Finding the biaxial strain in its plane that sets the mean nearest-neighbour distance of SnSe2 (single layer)

We look for the biaxial strain in its plane at which SnSe2 (single layer) has a mean nearest-neighbour distance of 2.8002 Å. A deviation of up to 0.0040 Å is accepted. Each run is a PBE calculation with CP2K. Only the settings 0, +1.5, +3 and +6 % are available for runs.

The search begins at 0 %, with a result of 2.7632 Å. The last result is too low. The relevant physics is that stretching a crystal usually moves its atoms apart. +3 % lies on the side this suggests. Its result is 2.7985 Å. The target is met at +3 %, which gives 2.7985 Å. The search took two runs.